Question: at what biaxial strain in the (0001) plane is the volume per atom of PBr3 (P6_3) equal to 33.069 Å³, within 0.006 Å³? Method: PET-OMat-S+D3(BJ) calculations with UPET. Keep in mind that runs can be done at -1, -0.5, 0, +0.5 and +1 % and nowhere in between.

At 0 %, the first result is 33.203 Å³. So far the result is too high. We know that stretching a crystal usually gives it more volume, so we move to -1 % and get 33.052 Å³. Between -1 % and 0 % the result crosses the target. At -0.5 %, inside that range, it is 33.068 Å³. This meets the target within the tolerance, and the search ends.